This search finds the strain along [1-100] under uniaxial stress for which ZnS (P6_3mc) reaches a band gap of 2.04 eV, with a tolerance of 0.01 eV. Runs use PBEsol in Quantum ESPRESSO. Permitted settings for the runs are -3, -2, -1 and 0 %. Intermediate values are not available.

Starting at 0 % gives 2.13 eV. The first run already used a setting at the end of the range, and its value came out too high. That leaves only the settings on one side of it, so the next run uses −1 %. It gives 2.10 eV. A straight-line estimate gives about −3.0 %. The nearest setting, −3 %, yields 2.04 eV. That meets the target within the tolerance. The search stops here after three runs.